Here the candidates are 11 crystals that contain silicon, and the target is an elastic constant C13 of 77.5 GPa within 3.0 GPa. We compute it with GFN1-xTB in tblite for one crystal at a time. Earlier calculations give the volume per atom of each candidate, as listed in the table below.

| candidate | structure | volume per atom (Å³) |
|---|---|---|
| Si5SnC6 | P31m | 11.57 |
| Si14GeSn | P-42m | 22.61 |
| SiSn5 | P-3m1 | 31.91 |
| SiGe4Sn | P3m1 | 25.12 |
| SiGe11 | P3m1 | 24.13 |
| Si2Sn | I-4m2 | 25.14 |
| Si5PbN8 | R-3m | 9.75 |
| Si2PbN4 | I-42d | 12.54 |
| SiGe4Sn5 | R3m | 28.46 |
| SiGe6Sn3 | R3m | 26.44 |
| Si3Sn | R3m | 24.12 |

Earlier results for crystals that contain silicon show that those with a larger volume per atom mostly have a lower elastic constant C13. We use this to decide which candidate to try next.

For SiGe4Sn, the first crystal we calculate, the elastic constant C13 is 42.7 GPa.

The result is below target, so Si2PbN4, with a smaller volume per atom of 12.54 Å³, is next. It gives 104.2 GPa.

The value exceeds the target, so Si14GeSn, with a larger volume per atom of 22.61 Å³, comes next and gives 62.1 GPa.

At this point the search has to stop. We were aiming for 77.5 GPa, and the rule we followed, together with what the calculations gave, narrows the volume per atom to between 12.54 Å³ and 22.61 Å³. No untried candidate sits in that interval. Of all three runs, the one for Si14GeSn came nearest, at 62.1 GPa.